Adjustment of the number of layers for a chosen minimum direct gap of WSe2 (R3m)

Calculations with PySCF 2.15.1 at the PBE level were used to find the number of layers for which the minimum direct gap of WSe2 (R3m) lies within 0.01 eV of 1.59 eV. All structures had first been relaxed using rev-vdW-DF2. Only a fixed set of settings could be run, namely 1, 2, 3 and 5 layers.

At 3 layers, the first calculation yielded 1.55 eV. The result lay below the target, and with only one run the direction was unclear. A run at 5 layers gave 1.45 eV. That step took the value away from the target. The next run was at 1 layer, on the opposite side, and gave 1.65 eV. Because the target lies between the results for 1 layer and 3 layers, the next setting was 2 layers, giving 1.59 eV. The result meets the target of 1.59 eV within the tolerance, which ended the search after four runs.